The question is which thickness of a hydrogen-capped film with (11-20) faces brings the minimum direct gap of Ge3Sn (R3m) to 1.47 eV, within 0.05 eV. Calculations with r2SCAN in the unnamed code answer it. Geometry relaxation was done separately, with PBE. Runs are available only at 6.4, 8.5, 10.6 and 12.7 Å.

The search begins at 8.5 Å, with a result of 0.98 eV.

Since the value is too low and a single run gives no direction, the next run is at 6.4 Å. Result: 1.45 eV.

This meets the target of 1.47 eV within tolerance, so no further runs are needed.